The task is to find, among 14 crystals of four elements, a crystal with an effective electron mass of 0.574 mₑ, within 0.020 mₑ. The effective electron mass is computed for one candidate after another, using PBE in VASP. All crystal structures had been optimized with PBEsol before the calculations.

The table lists the band gap of each candidate. These values come from earlier calculations.

| candidate | band gap (eV) |
|---|---|
| BaSrTi2O6 (Pm) | 1.933 |
| TiSnPb2O6 (I4mm) | 2.510 |
| ZnCdSi2Se6 (R3) | 0.491 |
| BaHf2PbO6 (Pmm2) | 3.579 |
| CdHClO (P6_3mc) | 2.592 |
| SrLi4Se2I2 (P4/mmm) | 2.078 |
| Sc3Al2InN6 (Cm) | 1.201 |
| AlIn2SbP2 (Imm2) | 0.360 |
| BaTiSO2 (P4/mmm) | 0.554 |
| SiGeSn2O8 (Pmmm) | 1.173 |
| MgZnCdO3 (P3m1) | 0.568 |
| TaAl2SbO8 (Cm) | 2.922 |
| ScAlBi2O6 (P4/mmm) | 0.923 |
| YScAlN3 (I4mm) | 0.361 |

Earlier results give us a guide for crystals of four elements. The band gap and the effective electron mass mostly rise together in them. So a larger band gap points to a larger effective electron mass.

A first calculation for SiGeSn2O8 yields an effective electron mass of 0.228 mₑ. We are below the target. We therefore move to a larger band gap. The candidate CdHClO has 2.592 eV and gives 0.312 mₑ. This is too low. So we choose a crystal with a larger band gap: BaHf2PbO6, with 3.579 eV. It gives 0.966 mₑ. A straight line through the last two results puts the target at a band gap of about 2.987 eV. Of the remaining crystals, TaAl2SbO8 comes nearest, with 2.922 eV. It gives 0.570 mₑ. This lies within the tolerance. The search therefore stops at this crystal.